# Tuning the band gap of Sr2HfTiO6 (Pmm2) by biaxial strain in the (010) plane

At which biaxial strain in the (010) plane does the band gap of Sr2HfTiO6 (Pmm2) come to 2.61 eV, within 0.02 eV? The question is addressed by calculations with PBEsol, carried out in VASP. Calculations are available only at -1.5, 0, +1.5 and +3 %, so the question can be answered only for these settings.

Starting at 0 %, the calculation returns 2.37 eV.

With the result below the target and no direction yet known, a second run at -1.5 % is needed. It gives 2.20 eV.

According to a linear estimate from the last two runs, the target lies at about +2.1 %. A run at the nearest available setting, +1.5 %, gives 2.49 eV.

The last two runs, joined by a straight line, point to roughly +2.7 %. Since +3 % is the nearest setting available, it is calculated next and gives 2.61 eV.

The result is close enough to the target value of 2.61 eV, so the search ends after four runs.